Search over pressure for a target volume per atom in NiPtSi (half-Heusler)

Calculations with MACE-MPA-0 in MACE serve to locate the pressure at which NiPtSi (half-Heusler) reaches a volume per atom of 14.00 Å³, within 0.04 Å³. Runs are possible at 0, 2.5, 5 and 10 GPa only, so the answer has to be one of these settings.

The search begins at 0 GPa, with a result of 14.79 Å³. So far the result is too high, and because pressure lowers the volume per atom, the search moves to 2.5 GPa. There the calculation gives 14.56 Å³. Drawing a straight line through the last two results puts the target at about 8.6 GPa. Of the available settings, 10 GPa is nearest, and it gives 13.99 Å³. With this value inside the tolerance, the search stops after three runs.

Below, the runs are collected in the order in which they were performed.

```
pressure (GPa)  volume per atom (Å³)
0                              14.79
2.5                            14.56
10                             13.99
```